At which pressure does the density of Mn3Ni7PdPt (Pmmm) come to 10.625 g/cm³, within 0.010 g/cm³? Calculations with SOGGA in VASP are used to answer this. Calculations are available only at the following settings: 0, 1.5, 3 and 6 GPa.

A first calculation at 0 GPa gives 10.502 g/cm³. As the result to date is too low, and because pressure raises the density, the search moves to 3 GPa. This gives 10.651 g/cm³. With the target bracketed by 0 GPa and 3 GPa, the next setting is 1.5 GPa, which lies between them. The value there is 10.578 g/cm³. The target of 10.625 g/cm³ is bracketed by the neighbouring settings 1.5 GPa and 3 GPa, but neither result lies within the tolerance. The closest is 3 GPa, which gives 10.651 g/cm³. A linear interpolation between the two results suggests that the target would be reached at around 2.5 GPa. No setting is therefore selected.